Matching a target effective hole mass within crystals of four elements

Goal: among 13 crystals of four elements, one with an effective hole mass of 1.9 mₑ, within 0.1 mₑ. Candidates run one by one with WC in SIESTA. Before these runs, each structure was relaxed with PBE.

The minimum direct gap of each candidate is known from earlier calculations.

| candidate | minimum direct gap (eV) |
|---|---|
| LuScAl2O6 (P-3m1) | 3.95 |
| Al2BAsN4 (Pm) | 2.38 |
| Al6GaAs6P (Imm2) | 1.37 |
| TaNbV2O10 (Pm) | 1.68 |
| SrLi2Nb2O7 (I4/mmm) | 1.93 |
| Al3In3AsP5 (Pmm2) | 1.27 |
| MgZn2CdO4 (P3m1) | 0.49 |
| ZnCdC2O6 (R-3) | 4.02 |
| Na2YAuCl6 (Fm-3m) | 2.65 |
| Ba2LaNbS6 (C2/m) | 0.63 |
| Mg3TeSeS (P3m1) | 1.40 |
| LaAl2BiO6 (R32) | 2.63 |
| MgZnCd2Se4 (I-4) | 1.12 |

Earlier results for crystals of four elements show that those with a larger minimum direct gap mostly have a larger effective hole mass. This guides the choice. Start with Na2YAuCl6. Its effective hole mass is 0.8 mₑ. The result is too low, so LuScAl2O6 follows, its minimum direct gap larger at 3.95 eV. Result 1.1 mₑ. That is too low, so the next candidate has a larger minimum direct gap: ZnCdC2O6, with 4.02 eV. It gives 1.9 mₑ. It is within tolerance, so this is the crystal sought.